In this exercise we look for the biaxial strain in the (001) plane at which TiIr2RuO8 (Pmmm) has a density of 8.615 g/cm³, within 0.020 g/cm³. The calculations are done with PBE in SIESTA. In this exercise the calculations can be carried out only at the settings -1, 0, +1 and +2 %, so the answer must be chosen from among these values.

At +1 %, the starting point, the result is 8.351 g/cm³.

At this stage the value is too low. It is known that stretching a crystal usually lowers its density, and so the setting -1 % should bring the value closer to the target. The run gives 8.602 g/cm³.

This is within the tolerance of the target, so the search ends here.